For TiAl (P4/mmm), find the pressure that gives a mean nearest-neighbour distance of 2.78 Å, within 0.01 Å. Method PET-OMAD-S, program UPET 0.3.1. Only 0, 2, 4, 6 and 8 GPa are available as settings.

At 0 GPa the result is 2.80 Å. Value too high. Because pressure usually brings the atoms closer together, the search moves to 4 GPa. Result: 2.76 Å. The last two points, joined by a straight line, give about 2.0 GPa. Closest available is 2 GPa, giving 2.78 Å. That meets the target of 2.78 Å within tolerance after three runs. Search complete.